# Target density of HfN (rock salt) and the corresponding biaxial strain in the (001) plane

We require the biaxial strain in the (001) plane that brings the density of HfN (rock salt) to 13.30 g/cm³ (tolerance 0.02 g/cm³). Runs were made with MACE at the MACE-MPA-0 level. Only the settings 0, +0.75, +1.5 and +2.25 % are available for calculation.

Starting at 0 %, the value obtained is 13.72 g/cm³.
The value so far is too high. Since stretching a crystal usually lowers its density, the next setting is +1.5 %, on the side this indicates. It gives 13.45 g/cm³.
A straight line through the last two runs suggests +2.33 %. The nearest setting that can be used is +2.25 %, giving 13.31 g/cm³.
The result is within tolerance of the target of 13.30 g/cm³, and the search closes here.

For reference, all runs are tabulated below in chronological order.

```
strain (%),density (g/cm³)
0,13.72
1.5,13.45
2.25,13.31
```